Which of 9 crystals that contain tantalum has a Debye temperature of 381 K, within 10 K? We calculate the Debye temperature for one candidate at a time with PBEsol in the unnamed code.

The following table gives the volume per atom of the candidates, taken from earlier calculations.

| candidate | structure | volume per atom (Å³) |
|---|---|---|
| TiTaAlRu | P4mm | 15.6 |
| TaRuGe | P4/nmm | 15.6 |
| TaAlPb2O6 | Fm-3m | 12.0 |
| Hf3TaC4 | Pm-3m | 11.8 |
| TiTa2Si6 | C222 | 14.1 |
| TiTa3N2 | P3m1 | 12.9 |
| Ta3Co2Cu | P4/mmm | 13.9 |
| LuTaO4 | Cmc2_1 | 13.0 |
| Ta3V2N5 | P-6m2 | 9.8 |

For crystals that contain tantalum, earlier results link a larger volume per atom to a lower Debye temperature in most cases. The choice of candidates follows this rule.

Starting with Hf3TaC4, we get 573 K.

We need a lower value and therefore a larger volume per atom. The next candidate, Ta3Co2Cu (13.9 Å³), yields 293 K.

Drawing a straight line through the last two results gives a volume per atom of about 13.2 Å³ for the target. Next, then, is LuTaO4 (13.0 Å³), with 379 K.

The search ends with this crystal, which meets the target after three runs.